### Identification of a crystal with a prescribed minimum direct gap among crystals of two elements

The task is to identify which of 13 crystals of two elements has a minimum direct gap of 5.52 eV within 0.10 eV. Candidates are calculated one after another with HSE06+D3(BJ), using the unnamed code. Earlier calculations provide the volume per atom of every candidate, as summarised in the table below.

| candidate | structure | volume per atom (Å³) |
|---|---|---|
| H5C7 | P2_1 | 9.5 |
| SeO2 | Aea2 | 16.1 |
| SnO2 | CdI2 type | 13.0 |
| SiS2 | CdI2 type | 17.2 |
| HC2 | P2_1/c | 9.5 |
| SnF4 | C2/c | 11.1 |
| GaS | C2/m | 20.9 |
| NiO2 | CdI2 type | 9.7 |
| GeO2 | CdI2 type | 10.6 |
| SiO2 | CdI2 type | 9.1 |
| In2Se3 | Cmc2_1 | 26.0 |
| C5F4 | P2_1/c | 12.8 |
| GaSe | C2/m | 23.6 |

For crystals of two elements, a larger volume per atom has been found in earlier results to go mostly with a smaller minimum direct gap, and the selection was guided accordingly.

The first candidate is SnO2, for which a minimum direct gap of 3.86 eV is obtained. With the result below the target, SiO2 is selected next for its smaller volume per atom of 9.1 Å³. This yields 8.91 eV. A linear estimate from the two most recent results points to a volume per atom of about 11.7 Å³. The nearest remaining candidate is SnF4, with 11.1 Å³, for which 5.03 eV is obtained. A straight line through the last two results places the target at a volume per atom of about 10.8 Å³. Of the remaining candidates, GeO2 (10.6 Å³) comes closest and gives 5.51 eV. As this value lies within the tolerance of the target, the search among the crystals was concluded with this candidate.